Searching among crystals of space group P2_1/c for a set value of formation energy

The question is which of 13 crystals of space group P2_1/c has a formation energy of -3.04 eV/atom, within 0.10 eV/atom. The formation energy is calculated one candidate at a time with PBEsol in VASP 6.6.1.

Earlier calculations give the volume per atom for every candidate. The following table lists them.

| candidate | volume per atom (Å³) |
|---|---|
| Pt5S4 | 16.5 |
| La2MgTiO6 | 12.0 |
| CdSb4 | 31.5 |
| RbSeCF3 | 21.4 |
| YNbO4 | 13.0 |
| Sn2P2O7 | 15.1 |
| KAuCl4 | 27.9 |
| TiSiO4 | 9.1 |
| MgNb2O6 | 11.3 |
| TiTe2O6 | 16.1 |
| AgBO2 | 11.3 |
| ScNbO4 | 10.8 |
| ZnGeN2 | 11.9 |

For crystals of space group P2_1/c, earlier results link the volume per atom and the formation energy. Where the volume per atom is larger, the formation energy is mostly higher. This guides the selection.

The calculation for MgNb2O6 comes first. It yields -2.82 eV/atom. Too high, so we move to a smaller volume per atom. The candidate is ScNbO4, at 10.8 Å³. The calculation yields -3.04 eV/atom. This matches the target of -3.04 eV/atom within the tolerance. It is the crystal that was sought.